This search looks for the strain along [100] under uniaxial stress that brings the uniaxial stress of AlGaInN3 (Cm) to −6.485 GPa, within 0.600 GPa, using PET-MAD-S 1.6 in UPET. We can run at -2.4, -1.2, +1.2 and +2.4 %, nothing in between.

First run at +2.4 % gives 5.909 GPa. Current result too high, and more stretching needs more tensile stress, so the search moves to +1.2 %. Result: 2.968 GPa. By a straight line through the last two points, the target lies at about −2.7 %. The run at −2.4 %, the closest setting available, gives −6.291 GPa. Close enough to −6.485 GPa, and the search stops here.